## Finding the share of Si replaced by Sn that gives WSi2 (P6_222) the wanted distance to the site's neighbours

For WSi2 (P6_222), we look for the share of Si replaced by Sn at which the distance to the site's neighbours comes to 2.6483 Å, allowing 0.0200 Å either way. We use HISS in the unnamed plane-wave code for each calculation. We can only run the calculations at the following settings: 0, 2.78, 5.56 and 16.67 %. Values in between are not available.

We start at 0 % and get 2.5979 Å. Here is what we know so far: the first run used the end of the range, and its value is too low. The remaining settings all lie on one side of it. Trying 2.78 % next, we get 2.6830 Å. Between 0 % and 2.78 % there are no other settings to try, and the target of 2.6483 Å falls between their results. Neither result is within the tolerance, though. The best we have is 2.78 %, at 2.6830 Å. A straight-line estimate puts the target at about 1.6 %.